This search looked for the share of Ge replaced by C at which GeSn (zinc blende) had a mean nearest-neighbour distance of 2.36 Å, within 0.02 Å. All runs used r2SCAN in the unnamed plane-wave code. Runs were limited to 0, 25, 50, 75 and 100 %, and the answer was sought among these settings only.

We started at 100 %, which gave 2.19 Å.

The opening run sat at one end of the range of settings, and its result was too low. That left settings on one side only, and the run at 50 % that followed gave 2.36 Å. The value fell within the tolerance around the target of 2.36 Å, which ended the search.